Calculations with r2SCAN, run in the unnamed plane-wave code, can tell us at which thickness of a film with (11-20) faces the minimum direct gap of Zn2CdHgS4 (P3m1) comes to 2.428 eV, within a tolerance of 0.040 eV. These calculations start from structures that had already been relaxed, using PBEsol rather than the method applied here. The calculations can only be carried out at a fixed set of settings, namely 3.9, 5.9, 7.9 and 9.8 Å.

The first run, at 9.8 Å, gives 1.980 eV. The first run already used a setting at one end of the available range, and its result came out too low. That leaves only settings on one side to try, so the next run uses 7.9 Å. It gives 2.185 eV. Continuing in the same direction, to 5.9 Å, gives 2.406 eV, since the previous step had not gone far enough. That result lies within the tolerance, and the search ends here, after three runs.